In this exercise, the pressure is varied until the lattice parameter a of TaAlCo (Cmmm) equals 3.791 Å within 0.002 Å. The values are calculated with PBEsol using VASP 6.6.1. Runs may be carried out at 0, 1.5, 3 and 4.5 GPa, and at no other settings.

The calculation at 0 GPa, our starting point, gives 3.801 Å. Because pressure usually shortens the lattice parameters, a result that is too high tells us on which side of the current setting to look. The next run uses 3 GPa and yields 3.779 Å.

From a linear estimate based on the last two runs, the target should be reached at about 1.4 GPa. The run at 1.5 GPa, the nearest possible setting, gives 3.791 Å. This agrees with the target within the tolerance, and the search concludes.

We now collect the runs described above in a single table, keeping the order in which they were made.

| pressure (GPa) | a (Å) |
|---|---|
| 0 | 3.801 |
| 3 | 3.779 |
| 1.5 | 3.791 |